Setting the mean nearest-neighbour distance of SiGe (zinc blende) by varying the shear strain between [110] and [001]

Calculations with MACE-MPA-0 in MACE 0.3.16 are used to find the shear strain between [110] and [001] at which the mean nearest-neighbour distance of SiGe (zinc blende) equals 2.4051 Å within 0.0010 Å. The choice is limited to 0, +1.8, +3.6 and +5.4 %, since calculations are possible at these settings and at no others.

A first run at +5.4 % yields 2.3886 Å. The first run used the setting at one end of the range, and its result was too low. Only settings on one side remain, so the next run used +3.6 %, which gave 2.3969 Å. A linear estimate puts the target at roughly +1.8 %, so the next run is at +1.8 %, the closest setting. It gives 2.4057 Å. That result is within the tolerance, and the search stops after three runs.